Screening crystals of four elements by minimum direct gap

Task: which of 12 crystals of four elements has a minimum direct gap of 2.008 eV, within 0.100 eV? We calculate the minimum direct gap with PBE in CP2K 2026.2, one candidate at a time. The table below shows the formation energy for each candidate. These values come from earlier calculations.

```
candidate    structure  formation energy (eV/atom)
YTi2TaO8         I-4m2                       -3.04
CaTi2PbO6         I4mm                       -2.72
HfCd2SnO6           R3                       -1.92
Zr2HfSnO8         Amm2                       -2.93
HfSiSn2O8         C2/m                       -2.17
SrCaHf2O6         Pmm2                       -3.37
LaTiTaO6          P312                       -3.20
Ti3Pt3SiGe2      I-4m2                       -0.90
LaScAl2O6         Imm2                       -3.17
LuYGaN3           Imm2                       -1.11
LuYTa2O8            C2                       -3.30
YSc3AlN5            Cm                       -1.68
```

We use a trend from earlier results. In crystals of four elements, a higher formation energy usually comes with a smaller minimum direct gap.

Candidate 1 is Zr2HfSnO8. We get a minimum direct gap of 2.788 eV. The value is above the target. So the next crystal should have a higher formation energy. HfSiSn2O8 has -2.17 eV/atom, and it gives 1.987 eV. This value is close enough to 2.008 eV. We have found our crystal.